## A minimum direct gap to order: choosing from crystals of the NiAs type

The task: find among 13 crystals of the NiAs type one whose minimum direct gap is 1.40 eV, within 0.10 eV. I worked through the candidates one at a time with r2SCAN in the unnamed code. For every candidate, the mean atomic mass is already known:

| candidate | mean atomic mass (u) |
|---|---|
| GaN | 42 |
| BaO | 77 |
| MgSe | 52 |
| MnSe | 67 |
| CaTe | 84 |
| MnTe | 91 |
| BeSe | 44 |
| AlN | 20 |
| CdSe | 96 |
| ZnS | 49 |
| MgTe | 76 |
| BaS | 85 |
| PbTe | 167 |

Among crystals of the NiAs type, earlier results suggest that a higher mean atomic mass mostly goes with a smaller minimum direct gap. That gave me a way to choose.

1. The first candidate is BaO, and its minimum direct gap comes out as 2.92 eV.
2. That is too high, so next comes a crystal with a higher mean atomic mass: CdSe, with 96 u. It gives 0.58 eV.
3. A linear estimate points to a mean atomic mass of roughly 89 u. Among the remaining crystals, MnTe is closest at 91 u, and its result is 1.34 eV.

So this is the crystal the search was meant to find.